# Selecting from crystals of space group C222 a crystal with a required volume per atom

Out of 10 crystals of space group C222, I looked for one with a volume per atom of 12.5 Å³, within 0.5 Å³. Each candidate was calculated in turn using SevenNet-l3i5 in SevenNet. The table below gives the mean atomic mass of every candidate, which was known beforehand.

```
candidate	mean atomic mass (u)
ZrTiGe2O8	34
SnC2O6	27
Al3SbAs2	59
Zr2TiO6	36
ZrTi2MoO8	34
ZrHfRu2O8	50
LaScTa2O8	56
GaAlSb2	85
TiSn3O8	44
CoNiSn8	107
```

The choice of candidates was guided by earlier results for crystals of space group C222, in which a higher mean atomic mass is mostly accompanied by a larger volume per atom.

The calculation for Al3SbAs2, the first candidate, gives 26.1 Å³.

Since the result is too high, I moved to SnC2O6, whose mean atomic mass is lower at 27 u, and this gives 12.6 Å³.

This meets the target: SnC2O6 gives 12.6 Å³, after two runs altogether.